Among 9 crystals of space group I-4m2 that contain carbon, a crystal is sought whose elastic constant C11 equals 194.5 GPa, within 20.0 GPa. Each candidate is calculated in turn with PET-OMAD-S in UPET. The following table lists the formation energy of each candidate, known from earlier calculations.

| candidate | formation energy (eV/atom) |
|---|---|
| Si9C | 0.14 |
| VMoC | -0.26 |
| Nb2Ge2SnC | 0.23 |
| ZrZnAgC2 | 0.52 |
| Ge3Sn5C2 | 0.48 |
| Ta3WSi4C8 | 0.21 |
| Hf2Ti2CN | -1.01 |
| Si2Ge2SnC | 0.36 |
| TiTa2NbC4 | -0.78 |

Guided by earlier results for crystals of space group I-4m2 that contain carbon, in which a higher formation energy mostly came with a lower elastic constant C11, the search picks its candidates accordingly. For the first candidate, ZrZnAgC2, the elastic constant C11 comes out as 142.1 GPa. Too low a result leads to Si2Ge2SnC, a candidate with a lower formation energy (0.36 eV/atom). The calculation gives 117.2 GPa. With Si2Ge2SnC, the value moves away from the target despite the rule of thumb, so the formation energy cannot be all that counts. The search proceeds. Because the last result is too low, Si9C is chosen next for its lower formation energy, 0.14 eV/atom. It yields 184.8 GPa. With this value inside the tolerance, the search is complete after three runs.